The aim is to find the thickness of a film with (11-20) faces at which LiAlS2 (R3m) reaches an ionisation energy of 5.950 eV, to within 0.010 eV. We use PBEsol calculations, run in VASP. The settings we can compute are limited to 5.6, 7.5, 9.4 and 11.3 Å.

The starting point is 7.5 Å, with a result of 6.114 eV. We are above the target but do not yet know which way to go, so we also run at 5.6 Å. That gives 6.168 eV. The last step went the wrong way, so we go to the other side, to 11.3 Å. That gives 5.947 eV. This meets the target of 5.950 eV within the tolerance, so no further runs are needed.